## Determination of the biaxial strain in the (001) plane at which Ni2Pd2Si3Ge (Pm) attains a specified volume per atom

The task is to find the biaxial strain in the (001) plane at which Ni2Pd2Si3Ge (Pm) has a volume per atom of 13.977 Å³, to within 0.007 Å³. The answer is sought through SevenNet-l3i5 calculations in SevenNet. The available runs are limited to the settings -1, -0.5, 0, +0.5 and +1 %.

The first calculation, at 0 %, yields 14.050 Å³.

The value so far is too high. Since stretching a crystal usually gives it more volume, the next setting is -0.5 %, which gives 14.015 Å³.

A straight line through the last two runs reaches the target at about -1.04 %. The nearest available setting, -1 %, gives 13.980 Å³.

The result meets the target within the tolerance, and the search stops here, after three runs.